A crystal with an elastic constant C12 of 41 GPa, to within 4 GPa, is to be found among 14 crystals with the rock-salt structure. Each candidate is calculated in turn with r2SCAN in VASP 6.6.1.

Values of the volume per atom from earlier calculations are given below for all candidates.

| candidate | volume per atom (Å³) |
|---|---|
| CsF | 27.19 |
| HfB | 14.03 |
| AgCl | 21.27 |
| TiP | 15.47 |
| CrTe | 23.57 |
| SrTe | 37.79 |
| AgI | 28.70 |
| BaTe | 44.49 |
| ZrC | 13.09 |
| KH | 22.67 |
| BaSe | 37.13 |
| InSb | 28.19 |
| WC | 10.44 |
| BaS | 33.56 |

The choice was guided by earlier results for crystals with the rock-salt structure, in which the elastic constant C12 is mostly lower where the volume per atom is larger. For the first candidate, KH, a value of 6 GPa is found. Since the value is too low, a candidate with a smaller volume per atom is chosen. TiP (15.47 Å³) gives 48 GPa. The last value lies above the target. Moving to a larger volume per atom, AgCl (21.27 Å³) is calculated, and 41 GPa is obtained. The target of 41 GPa is met by AgCl, with 41 GPa.